### A target minimum direct gap among crystals of four elements

The aim is to find which of 14 crystals of four elements has a minimum direct gap of 5.667 eV to within 0.100 eV. Candidates are taken one at a time and calculated with mBJ in VASP 6.6.1. The crystal structures had been relaxed with r2SCAN before these calculations.

We start from the known mean atomic mass of each candidate, listed here.

```
candidate    structure  mean atomic mass (u)
Mg5Hg2Te6Se       Imm2                    98
Lu4Cu4Se7S        Imm2                    96
Ba2HgB2O6         R-3m                    54
In2Cd3SnO8          Cm                    58
YSc2InN4          Cmmm                    44
K2SnPbF6        P4/mmm                    52
ZrTeH2O6           R-3                    32
Cd2HgSeS2         Imm2                    95
Ba2ZrSnO6        Fm-3m                    58
YNbPb2O6        P4/mmm                    69
Al2SiGeO7           Cm                    24
Si2GeSnO8         Imm2                    31
Al2Ga3InN6          Cm                    38
YSc2AlO6         P-6m2                    30
```

In crystals of four elements, as earlier results show, the minimum direct gap mostly decreases as the mean atomic mass becomes higher. This served as our guide in the search.

We start with Lu4Cu4Se7S, which gives 1.983 eV.

The result is below the target. We therefore pick ZrTeH2O6, whose mean atomic mass is lower at 32 u, and obtain 4.419 eV.

The last result falls short, so we go to Al2SiGeO7, where the mean atomic mass is lower (24 u). The calculation gives 5.660 eV.

Since this crystal meets the target, we stop here.